## Target minimum direct gap among crystals of space group P3m1

We look among 11 crystals of space group P3m1 for a minimum direct gap of 1.8 eV within 0.1 eV, calculating one candidate after another with HSE03 in the unnamed plane-wave code. All structures had been relaxed with PBE first.

The table gives the known mean atomic mass for every candidate.

| candidate | mean atomic mass (u) |
|---|---|
| ScAlP2 | 33.5 |
| ZrSi3C4 | 27.9 |
| Zn6TeSe4S | 72.3 |
| YAlP2 | 44.5 |
| TiSi3C4 | 22.5 |
| GaBP2 | 35.6 |
| Mg6TeSe4S | 51.8 |
| Cd6TeSe4S | 95.8 |
| ZrSiC2 | 35.8 |
| HfSiC2 | 57.6 |
| AlIn2AsP2 | 65.6 |

For crystals of space group P3m1, earlier results link a higher mean atomic mass mostly to a smaller minimum direct gap. The next candidate is picked accordingly.

The first candidate is Mg6TeSe4S, with a minimum direct gap of 2.2 eV. Too high. Next is AlIn2AsP2, whose mean atomic mass is higher (65.6 u). Result: 1.1 eV. A linear estimate places the target near a mean atomic mass of 56.8 u. Of the remaining candidates, HfSiC2 (57.6 u) is closest and yields 1.3 eV. Result: none found. The results so far and the search rule place the wanted mean atomic mass between 51.8 u and 57.6 u, but no untried candidate lies in that range. Closest: Mg6TeSe4S, with 2.2 eV.